The aim is a band gap of 4.522 eV for SiGeO4 (P6_3), within 0.020 eV, by changing the pressure. Each setting was calculated with PBE, using VASP 6.6.1. One thing to be aware of is that the setting cannot be varied freely. Runs are possible at 0, 3, 6, 9 and 12 GPa and at no other values.

The first run, at 0 GPa, gives 4.191 eV. Starting at an extreme setting has a useful consequence here: the value was too low, so every remaining candidate lies on the same side. The next run used 6 GPa and returned 4.433 eV.

If the value changed linearly, the target would be reached near 8.2 GPa. So the next run is at 9 GPa, the nearest setting available, giving 4.509 eV. That is within the tolerance, so the search stops here.